InCuPI (I2_12_12_1): finding the biaxial strain in the (100) plane that gives a chosen strain normal to the plane

For InCuPI (I2_12_12_1), the strain normal to the plane depends on the biaxial strain in the (100) plane. Runs with LDA in SIESTA are used to find where it equals 3.1 %, within 0.4 %. The available runs are limited to -3, -1.5, +1.5 and +3 %.

The first run, at +1.5 %, gives -2.1 %. The value so far is too low. It is known that a crystal that is stretched in a plane usually gets thinner across it. The next setting is therefore -1.5 %, on the side this points to. It gives 2.0 %. A straight line through the last two runs reaches the target at about -2.3 %. The nearest available setting is -3 %, and it gives 4.0 %. The search therefore finds no suitable setting. The target of 3.1 % lies between the results of the adjacent settings -3 % and -1.5 %. Both lie outside the tolerance. The closer one is -3 %, which yields 4.0 %. Interpolating linearly between the two gives about -2.3 %.